**Dependence of the Drude plasma energy of Au (fcc) on the pressure**

For Au (fcc), the pressure is varied until the calculated Drude plasma energy equals 9.25 eV within 0.01 eV. All runs use r2SCAN in the unnamed code. Calculations are available only at the settings 0, 2, 4 and 8 GPa.

Starting at 0 GPa, the calculation produces 9.14 eV. The result of the first run, made at an end of the range, is too low. Only settings on one side are left, and 4 GPa comes next, giving 9.25 eV. Since this value is within the tolerance of the target value, no further runs are needed.